**Biaxial strain in the (10-10) plane and the mean nearest-neighbour distance of SiC (wurtzite)**

The question here is at which biaxial strain in the (10-10) plane the mean nearest-neighbour distance of SiC (wurtzite) comes within 0.001 Å of 1.868 Å. I answered it with PBEsol+D3(BJ) calculations in GPAW 26.7.0. I can only run the calculation at the following settings: -1.5, -0.75, 0, +0.75 and +1.5 %.

The first run, at 0 %, gives 1.876 Å.

So far the value is too high. Since stretching a crystal usually moves its atoms apart, I moved to -0.75 %, which gives 1.868 Å. That result lies close enough to the target of 1.868 Å, and the search stops after two runs.